### Adjusting pressure to reach a set volume per atom in LiZnPS4 (I-4)

The aim was to find the pressure at which the volume per atom of LiZnPS4 (I-4) reached 20.24 Å³, within 0.06 Å³. Calculations with PBEsol in VASP were used to answer this. Calculations could be carried out only at 0, 0.5, 1 and 2 GPa.

The first run, at 0 GPa, gave 20.81 Å³.

The current value was too high, and pressure lowers the volume per atom. Accordingly, 0.5 GPa was chosen as the next setting. Its run gave 20.49 Å³.

From the last two runs, a linear estimate placed the target near 0.89 GPa. The nearest available setting, 1 GPa, gave 20.20 Å³.

The result lay close enough to the target of 20.24 Å³, so the search stopped here.